Which crystal, of 12 crystals that contain titanium, reaches a formation energy of -0.500 eV/atom, within 0.050 eV/atom? Candidates are calculated singly with PET-MAD-S 1.6 in UPET. Earlier calculations give the mean nearest-neighbour distance of each candidate:

```
candidate          mean nearest-neighbour distance (Å)
ZrTiSiGe (Pmmm)                                   2.69
TiTaC2 (R-3m)                                     2.19
Zr2HfTiSi4 (Pm)                                   2.55
TiV2N3 (I4/mmm)                                   2.03
Ti2NbN3 (Immm)                                    2.11
Zr2TiNbN4 (C2/m)                                  2.20
La2TiS2N2 (P-6m2)                                 2.42
Ti2TaW (Heusler)                                  2.79
Ti3MoSi4 (Pm)                                     2.45
Ti2GaN (P6_3/mmc)                                 2.25
HfTiSi2 (Pmn2_1)                                  2.51
HfTi3P3C (R3m)                                    2.41
```

Among crystals that contain titanium, a larger mean nearest-neighbour distance has mostly gone with a higher formation energy in earlier results. The choice follows this trend.

Ti2TaW comes first. Its formation energy is 0.067 eV/atom.

Too high. Next comes Zr2HfTiSi4, with a smaller mean nearest-neighbour distance of 2.55 Å. Result: -0.894 eV/atom.

A straight line through the last two results puts the target at a mean nearest-neighbour distance of about 2.65 Å. ZrTiSiGe comes nearest among those left, at 2.69 Å, and gives -0.507 eV/atom.

A match. Search finished after three runs.